## A crystal with a set effective hole mass among sheets that contain germanium

Which of 8 sheets that contain germanium has an effective hole mass of 0.35 mₑ, within 0.01 mₑ? The effective hole mass is calculated with r2SCAN in GPAW, one candidate at a time. The minimum direct gap of every candidate is known from earlier calculations:

```json
[
  {"candidate": "ScGeBiS4", "minimum direct gap (eV)": 1.58},
  {"candidate": "ScGe2SbS5", "minimum direct gap (eV)": 0.96},
  {"candidate": "GaGe2SbS5", "minimum direct gap (eV)": 0.87},
  {"candidate": "GeSn2Se3S3", "minimum direct gap (eV)": 1.43},
  {"candidate": "Ge2SeS3", "minimum direct gap (eV)": 0.65},
  {"candidate": "ScGeBiTe4", "minimum direct gap (eV)": 1.05},
  {"candidate": "ScGeBiSe4", "minimum direct gap (eV)": 1.39},
  {"candidate": "Ge3TeSeS4", "minimum direct gap (eV)": 0.80}
]
```

Earlier results for sheets that contain germanium show that a larger minimum direct gap mostly goes with a larger effective hole mass. This guides the choice.

The search starts with ScGeBiSe4, which gives 0.44 mₑ.

The value exceeds the target, which points to a smaller minimum direct gap. ScGe2SbS5, with 0.96 eV, gives 0.51 mₑ.

For ScGe2SbS5, the result moved away from the target. The minimum direct gap is only a rough guide, and another candidate comes next. A smaller minimum direct gap should lower the result, so Ge2SeS3 (0.65 eV) follows and gives 0.35 mₑ.

This is the crystal the search was looking for.